We look among 12 crystals that contain silicon for one whose density equals 4.649 g/cm³ to within 0.080 g/cm³. Each candidate in turn receives a PBE calculation in VASP.

Each candidate comes with a known mean atomic mass, listed here.

| candidate | mean atomic mass (u) |
|---|---|
| SiC (P3_221) | 20 |
| Si2Sn5 (P4/mmm) | 93 |
| Si4Ge (I4_1/a) | 37 |
| Ti3SiN (Pm-3m) | 37 |
| Si2N (C222) | 23 |
| SiC (Pm) | 20 |
| MgSiN (P4/nmm) | 22 |
| ScSi2O3 (P4mm) | 25 |
| Lu2SiBr2 (P4mm) | 108 |
| NaSi2P3 (P-3m1) | 29 |
| Si4B5F (P4mm) | 19 |
| HfSi2O6 (I4/mmm) | 37 |

For crystals that contain silicon, previous results indicate that mean atomic mass and density mostly rise together, so that a higher mean atomic mass points to a higher density. This serves as a guide in the search.

The first candidate is Ti3SiN, and its density comes out as 4.525 g/cm³. The value lies below the target. We therefore choose Si2Sn5, with a higher mean atomic mass of 93 u, and obtain 4.605 g/cm³. This is the crystal the search looks for, and the search ends after two runs.